# Biaxial strain in the (001) plane and the mean nearest-neighbour distance of AlGa3O6 (Cm)

Calculations with PBE in VASP 6.6.1 are used to identify the biaxial strain in the (001) plane that brings the mean nearest-neighbour distance of AlGa3O6 (Cm) to 1.878 Å, within 0.001 Å. For this purpose, computations are limited to the values 0, +1, +2 and +3 %.

A first calculation is carried out at +2 % and returns 1.889 Å.

The result so far is too high. The relation that stretching a crystal usually moves its atoms apart determines the side on which the search continues, and the calculation at 0 % yields 1.878 Å. This agrees with the target within the tolerance, so no further calculation is required.